## Which of the crystals of four elements has the wanted formation energy

This entry searches 13 crystals of four elements for one with a formation energy of -2.453 eV/atom, within 0.100 eV/atom. Each candidate is calculated in turn with SevenNet-0 in SevenNet 0.13.0.

From earlier calculations, the candidates have the following values of mean nearest-neighbour distance.

| candidate | mean nearest-neighbour distance (Å) |
|---|---|
| CuPbSO (Pmmm) | 2.284 |
| BaSnSO2 (P4/mmm) | 2.396 |
| ZrHfSi2O8 (P2) | 1.813 |
| InNiCuSb (Pm) | 2.584 |
| HfTi2Sn3O9 (P4mm) | 2.010 |
| ZnPt3SO5 (Pm) | 2.045 |
| YNbInC (P6_3mc) | 2.493 |
| CoNiIrSi6 (P3m1) | 2.330 |
| Sc8AlGaN10 (P-1) | 2.184 |
| CoNi2PtSi8 (Cm) | 2.323 |
| Sc2SnPbO6 (R3) | 2.117 |
| KYZr2O6 (Amm2) | 2.166 |
| BaZnAsF (P4/nmm) | 2.636 |

The choice here is guided by earlier results for crystals of four elements, where a larger mean nearest-neighbour distance has mostly come with a higher formation energy. A first calculation for YNbInC yields a formation energy of -0.459 eV/atom. Since the result is above the target, a crystal with a smaller mean nearest-neighbour distance comes next. ZnPt3SO5, at 2.045 Å, gives -0.544 eV/atom. That is too high, so the next candidate has a smaller mean nearest-neighbour distance: ZrHfSi2O8, with 1.813 Å. It gives -2.905 eV/atom. That is too low, so the next candidate has a larger mean nearest-neighbour distance: HfTi2Sn3O9, with 2.010 Å. It gives -2.397 eV/atom. The result falls within the tolerance, so this crystal is the answer and no more candidates need checking.